Which of these 14 crystals of space group Pmmm has a Debye temperature of 368.5 K, within 10.0 K? We calculate the Debye temperature one candidate at a time with SevenNet-0 in SevenNet 0.13.0.

Earlier calculations provide the volume per atom for every candidate, listed in the following table.

| candidate | volume per atom (Å³) |
|---|---|
| TiTaCo2Rh2Ru2 | 13.7 |
| NiPt3S4 | 18.4 |
| Fe2CoNi5 | 11.1 |
| FeCoNiPd | 12.3 |
| MnNi5CuPt | 11.8 |
| MnCoNi5Ir | 11.5 |
| Hf2SiSnO8 | 11.5 |
| AlRhMo | 17.6 |
| MnGaNiRh | 13.4 |
| Pb4Te3Se | 34.1 |
| FeCoPdIr | 13.1 |
| Ti2INF2 | 15.8 |
| NiPtRhRu | 13.7 |
| ZrHf2SnO8 | 12.8 |

We can use what is known for crystals of space group Pmmm. In earlier results, those with a larger volume per atom mostly had a lower Debye temperature, so that is how we pick. The first calculation, for MnNi5CuPt, gives a Debye temperature of 321.5 K. Since that is too low, we choose MnCoNi5Ir, with a smaller volume per atom of 11.5 Å³, and obtain 353.6 K. Too low. We move to a smaller volume per atom and take Fe2CoNi5, with 11.1 Å³, which gives 367.8 K. The search stops with this crystal, since it is the one we were looking for.